The strain along [100] under uniaxial stress is sought at which the mean nearest-neighbour distance of Ta2O5 (Cmmm) comes to 1.940 Å (tolerance 0.001 Å). Method: PBE in VASP. The available settings are -3, -1.5, 0, +1.5 and +3 %, and no others.

First, at 0 %, the result is 1.949 Å. The current value is too high. As stretching a crystal usually moves its atoms apart, -3 % is the setting to try next. It gives 1.940 Å. This is within the tolerance of the target, so the search ends.